### Locating the share of Ga replaced by Al at which Ga8Te3Se3S2 (Pm) reaches a target lattice parameter c

Calculations with r2SCAN+D3(BJ) in VASP determine at which share of Ga replaced by Al the lattice parameter c of Ga8Te3Se3S2 (Pm) comes to 16.66 Å within 0.02 Å. The available settings are limited to 0, 25, 62.5, 87.5 and 100 %.

Our starting point is 0 %, with a result of 16.29 Å. Because the first run already sits at the end of the available range and its result is too low, the search continues on the one remaining side with 25 %, which yields 16.39 Å. A straight line through the last two runs reaches the target at about 92 %. The nearest available setting is 87.5 %, which gives 16.65 Å. The result meets the target of 16.66 Å within the tolerance, so the search stops after three runs.